Matching a set volume per atom within crystals of four elements

To find which of 10 crystals of four elements reaches a volume per atom of 21.43 Å³ within 0.60 Å³, the volume per atom is calculated for one candidate after another with rev-vdW-DF2 in CP2K 2026.2. The mean atomic mass of each candidate is already known and is listed below.

| candidate | structure | mean atomic mass (u) |
|---|---|---|
| AlGaIn2As4 | I-4 | 78 |
| Zr2PtSnS8 | C2/m | 63 |
| Ge2SnSb2S6 | R3m | 64 |
| Ga2In3As3P2 | R3m | 77 |
| TiNbCN | P4/mmm | 42 |
| ZrSi4Ge2C3 | R3m | 38 |
| Zr2WMoN4 | Cm | 65 |
| Cd3TeSeS | Imm2 | 96 |
| Li2Ga2SeS3 | C2 | 41 |
| TaMoTe2Se2 | P3m1 | 115 |

The choice follows a trend seen in earlier results for crystals of four elements: where the mean atomic mass is higher, the volume per atom is mostly larger. The first candidate is Ga2In3As3P2, with a calculated volume per atom of 26.03 Å³. To bring the value down, Zr2PtSnS8 is taken next, with a lower mean atomic mass of 63 u. It gives 22.26 Å³. Too high. The next choice is Li2Ga2SeS3, whose mean atomic mass is lower at 41 u. It yields 21.08 Å³. This is the crystal that was looked for, after three runs.